The question is which of these 9 crystals of space group P4/mmm has a formation energy of -2.87 eV/atom, within 0.10 eV/atom. The formation energy is calculated with HSE06 in the unnamed code, one candidate at a time. For each candidate the mean atomic mass is already available, as listed here.

| candidate | mean atomic mass (u) |
|---|---|
| SrMgO2 | 36 |
| NbRuMo2 | 96 |
| CdGeSe2 | 86 |
| BaNaNb2O6 | 44 |
| CdPbS2 | 96 |
| In2Ru | 110 |
| KSrZr2O6 | 41 |
| Hf3TiN4 | 80 |
| LuYAl2O6 | 41 |

Among crystals of space group P4/mmm, a higher mean atomic mass has mostly gone with a higher formation energy in earlier results, so the next candidate is chosen accordingly. The search begins with Hf3TiN4, which gives -1.75 eV/atom. To bring the value down, the next candidate has a lower mean atomic mass: BaNaNb2O6 (44 u). The result is -2.75 eV/atom. That is too high, so the next pick has a lower mean atomic mass: KSrZr2O6, with 41 u. It gives -2.87 eV/atom. That is within the tolerance, so this crystal is the one being looked for.